Search for a target longitudinal speed of sound among crystals that contain sulfur

The search seeks, among 14 crystals that contain sulfur, one with a longitudinal speed of sound of 5.136 km/s to within 0.100 km/s, calculating each candidate in turn with PBEsol in the unnamed plane-wave code.

From earlier calculations, the candidates have the following volumes per atom.

```
candidate	volume per atom (Å³)
Al2CuAsS2 (I-4m2)	19.6
Be2AlCuS4 (I-42m)	16.1
La4SeS3 (Pm-3m)	25.2
Ga3CuP2S2 (P-4m2)	19.2
AlGa3Te2S4 (Cm)	25.1
GeSnS2 (R-3m)	21.3
LaSc2S4Cl (P4/mmm)	27.8
ScAgS2 (P-42_1m)	18.5
Al2TeSeS (Cc)	26.3
Hg2SnS3 (P-3m1)	21.1
Cd6Te3Se2S (P31m)	30.4
Mg2Zn5Te6S (R3m)	28.0
GaInS3 (R-3)	19.9
Sc2CuAgS4 (I-4)	21.6
```

Earlier results for crystals that contain sulfur show that those with a larger volume per atom mostly have a lower longitudinal speed of sound, which guides the choice of candidates.

1. The first candidate, Ga3CuP2S2, gives a longitudinal speed of sound of 5.789 km/s.
2. Too high, so the search turns to a larger volume per atom, choosing Sc2CuAgS4 (21.6 Å³), which gives 4.746 km/s.
3. The last two results, joined by a straight line, point to a volume per atom near 20.7 Å³. Among those left, Hg2SnS3 at 21.1 Å³ is closest, and it gives 3.590 km/s.
4. With Hg2SnS3 the result moved away from the target, so volume per atom is an imperfect guide. To raise the result, Al2CuAsS2, with a smaller volume per atom of 19.6 Å³, is calculated next: 6.017 km/s.
5. From the last two results, a linear estimate gives a volume per atom of about 20.1 Å³. The closest candidate left is GaInS3 (19.9 Å³), which gives 5.152 km/s.

This crystal is therefore the one sought, and the search ends.